The aim here is to find the thickness of a film with (11-20) faces at which MgZnSe2 (R3m) has a minimum direct gap of 2.270 eV, within 0.003 eV, using PBEsol calculations in the unnamed plane-wave code. The permitted settings are fixed at 6.1, 8.2, 10.2 and 12.2 Å, and no other values can be requested.

The search begins with a run at 10.2 Å. The result is 2.132 eV. The value is below the target. With only one point, the direction is not yet known, so the next run is at 8.2 Å, giving 2.262 eV. The last step went the right way but not far enough, so the next run is at 6.1 Å. It gives 2.270 eV. This meets the target of 2.270 eV within the tolerance, which concludes the search.